We wanted to find the pressure at which the lattice parameter c of SnPb (I-4m2) came to 3.2757 Å, within 0.0040 Å, and answered this with PBE calculations in SIESTA. Runs could be carried out only at 0, 1, 2 and 4 GPa, so the search was restricted to these settings.

Starting at 0 GPa, we found 3.3205 Å. Given a value that was too high, and given that pressure usually shortens the lattice parameters, the search moved to 2 GPa. The calculation returned 3.2745 Å. The value was within the tolerance of the target, which ended the search. Between the runs, interpolation gave about 1.95 GPa as the setting for exactly 3.2757 Å.